## Searching among crystals that contain cobalt for a given Young's modulus

The task is to find, among 12 crystals that contain cobalt, a crystal whose Young's modulus is 209.71 GPa to within 10.00 GPa. Each candidate is calculated in turn with MACE-MPA-0, using MACE 0.3.16.

From earlier calculations we know the volume per atom of each candidate, and these values are collected in the table that follows.

```
candidate         volume per atom (Å³)
NbCo2Mo (Cmmm)                  13.653
CoAuGe2 (Pmn2_1)                15.993
HfAlCoRh (P4mm)                 14.586
CoCu (Amm2)                     11.429
Co2RhMo (P4/mmm)                12.703
SrCoSO (Cmcm)                   17.731
CoCu3 (R-3m)                    11.686
Co3NiSi2 (Pm)                   10.664
Co3Ir2Ru (P3m1)                 12.911
CoPd3Si8 (Pmmm)                 15.426
TaAl2Co3 (Pmma)                 12.629
Al2Ga3Co5 (R-3m)                11.796
```

The choice of candidates is guided by earlier results for crystals that contain cobalt, in which a larger volume per atom mostly comes with a lower Young's modulus.

1. We start with Co2RhMo, whose Young's modulus comes out as 341.08 GPa.
2. Too high. A crystal with a larger volume per atom should bring us closer, so we try CoPd3Si8 with 15.426 Å³, which gives 38.06 GPa.
3. From the last two results, a linear estimate gives a volume per atom of roughly 13.884 Å³. Among the candidates left, NbCo2Mo is nearest with 13.653 Å³. The result is 211.15 GPa.

That makes this crystal the one sought, and no further candidates need to be checked.